# Selecting a crystal from crystals of two elements by its density

The target is a density of 4.4 g/cm³, within 0.5 g/cm³, and the candidates are 16 crystals of two elements. Calculations with PET-OMat-S in UPET 0.3.1 are run for one candidate after another.

The search is guided by the mean atomic mass, which is known for each candidate and listed here.

```
candidate          mean atomic mass (u)
Cu3Pt (P4/mmm)                     96.4
Si5Sn (I-4m2)                      43.2
CuGe2 (I4/mcm)                     69.6
NaAs (P2_12_12_1)                  49.0
HfSi (P6_3/mmc)                   103.3
LaTl (CsCl type)                  171.6
InPd (WC type)                    110.6
ScB12 (Fm-3m)                      13.4
In3Cd (P6_3/mmc)                  114.2
LaSb2 (Cmce)                      127.5
TiW3 (C2/m)                       149.8
FeTe2 (Pa-3)                      103.7
YHg (R-3m)                        144.7
LuH2 (fluorite)                    59.0
Au7W (Fm-3m)                      195.3
GeS (R3m)                          52.3
```

For crystals of two elements, earlier results indicate that the density is mostly higher where the mean atomic mass is higher. The search uses this to decide which candidate to try. The first calculation is for ScB12. Its density comes out as 2.9 g/cm³. The last result falls short of the target, so Si5Sn is calculated next, with a higher mean atomic mass of 43.2 u. It gives 3.2 g/cm³. The last two results, joined by a straight line, meet the target at a mean atomic mass of about 162.4 u. Of the remaining crystals, LaTl (171.6 u) is closest. It gives 9.0 g/cm³. From the last two points, a straight line predicts a mean atomic mass of roughly 69.8 u. The nearest remaining crystal is CuGe2, with 69.6 u. It yields 7.1 g/cm³. The last result exceeds the target, so NaAs is calculated next, with a lower mean atomic mass of 49.0 u. It gives 3.3 g/cm³. By a straight line through the two latest results, the target lies near a mean atomic mass of 55.0 u. So next is GeS, at 52.3 u: 4.1 g/cm³. This value matches 4.4 g/cm³ within the tolerance, so this crystal is the one that was looked for.